This section determines the biaxial strain in the (010) plane required for CoNiRu2Si4 (Cmmm) to reach a mean nearest-neighbour distance of 2.4590 Å within 0.0007 Å. All runs were performed in VASP at the r2SCAN level. Calculations are available only at 0, +0.5, +1 and +1.5 %.

Starting at 0 % gave 2.4625 Å.

The first run was made at the extreme end of the available settings, and its result was too high. Only settings on one side therefore remain, and +0.5 % was taken next. It gave 2.4587 Å.

The target of 2.4590 Å is thereby met within the tolerance, and the search was stopped.

If exactly 2.4590 Å is required, interpolation between the runs gives a setting of about +0.461 %.